Progress report: searching crystals that contain zirconium for a given maximum zone-centre phonon frequency without LO shift

This search covers 8 crystals that contain zirconium. The target is a maximum zone-centre phonon frequency without LO shift of 363.78 cm⁻¹, with a tolerance of 20.00 cm⁻¹, and I calculate the candidates singly with MACE-MPA-0 in MACE.

Here is the mean atomic mass of every candidate, known in advance.

| candidate | structure | mean atomic mass (u) |
|---|---|---|
| SrSc2ZrO6 | P4/mmm | 36.5 |
| ZrTiCN | P4/mmm | 41.3 |
| Sr2ZrNbO6 | I4/m | 45.5 |
| ZrNbSi2Ge2 | C2 | 64.3 |
| Zr3HfS8 | C222 | 59.1 |
| Zr2Ti2Si3Ge | Pm | 54.4 |
| SrZrO3 | I4/mcm | 45.4 |
| Zr2HfTiS8 | I-42m | 55.4 |

For crystals that contain zirconium, the maximum zone-centre phonon frequency without LO shift is mostly lower where the mean atomic mass is higher, according to earlier results. This guided my choice.

1. I started with Zr2HfTiS8. Its maximum zone-centre phonon frequency without LO shift comes out as 332.09 cm⁻¹.
2. Since the result is too low, I moved to Zr2Ti2Si3Ge, whose mean atomic mass is lower at 54.4 u. The result is 367.94 cm⁻¹.

I therefore ended the search here, since this is the crystal I set out to find.